# Finding a target Young's modulus among crystals of space group P3m1

Goal: which of 11 crystals of space group P3m1 has a Young's modulus of 308.93 GPa, within 7.00 GPa? Young's modulus calculated one candidate at a time, with GFN1-xTB in tblite 0.8.0. Earlier calculations give the volume per atom of each candidate. They are listed below.

| candidate | volume per atom (Å³) |
|---|---|
| Si7GeSnC7 | 12.6 |
| HfSi4C5 | 12.3 |
| Si5SnC6 | 11.6 |
| Ga6As5N | 22.1 |
| Al2InAsP4 | 22.4 |
| Ge5C7 | 11.6 |
| AlIn5P6 | 25.6 |
| AlGa3SbP3 | 23.4 |
| Ga2InAs3 | 24.5 |
| Al2InP3 | 23.1 |
| TaWMo2S8 | 17.3 |

We pick using a trend seen before in crystals of space group P3m1. Those with a larger volume per atom mostly have a lower Young's modulus. The trend is not assumed beyond crystals of space group P3m1.

Run 1 is Si7GeSnC7. Its Young's modulus comes out at 237.39 GPa.

Too low a result points to a smaller volume per atom, and Si5SnC6, at 11.6 Å³, is calculated next, yielding 309.11 GPa.

This crystal is the one we wanted. Search done after two runs.